Search of crystals that contain gallium for a wanted band gap

Among 12 crystals that contain gallium, one with a band gap of 0.39 eV, within 0.05 eV, was to be found. Candidates were calculated one at a time with PBEsol in VASP 6.6.1. Earlier calculations have already provided the mean nearest-neighbour distance of every candidate. These values are listed here:

| candidate | structure | mean nearest-neighbour distance (Å) |
|---|---|---|
| AlGa4Sb5 | I-4m2 | 2.651 |
| ScGa2InN4 | R3m | 2.182 |
| AlGa2Sb3 | P6_3mc | 2.652 |
| KGaSe2 | I-42d | 2.620 |
| Zn3AlGa2In3O12 | Cm | 1.964 |
| La3Al2Ga2Cl | Cm | 2.773 |
| Al2GaIn3Sb4As2 | C2 | 2.740 |
| Al2Ga2Sb3P | Pm | 2.519 |
| Ga8As7P | P3m1 | 2.429 |
| Sc3Ta3Ga2N2 | Amm2 | 2.281 |
| GaIn3Te3Se | Immm | 2.916 |
| Ga3In2Sb3P2 | Imm2 | 2.489 |

Among crystals that contain gallium, earlier results indicate that the band gap is mostly smaller where the mean nearest-neighbour distance is larger. This served as a guide in the search. The first candidate taken was La3Al2Ga2Cl, and its band gap came out as 0.00 eV. To bring the result up, KGaSe2 was taken next, as its mean nearest-neighbour distance of 2.620 Å is smaller. It gave 1.73 eV. The last two results, joined by a straight line, reach the target at a mean nearest-neighbour distance of about 2.739 Å. The candidate nearest to this, Al2GaIn3Sb4As2 (2.740 Å), gave 0.00 eV. By a linear estimate through the last two results, the target lies at a mean nearest-neighbour distance of about 2.713 Å. Among the remaining candidates, AlGa2Sb3 is closest, at 2.652 Å, and gave 0.20 eV. Too low a result was obtained, and the next candidate, AlGa4Sb5, was picked for its smaller mean nearest-neighbour distance of 2.651 Å. Its result is 0.22 eV. The search has been stopped without a match. From the results so far and the rule that guided the search, the wanted crystal should have a mean nearest-neighbour distance between 2.620 Å and 2.651 Å, but none of the untried candidates falls in that range. The closest result was that of AlGa4Sb5, with 0.22 eV.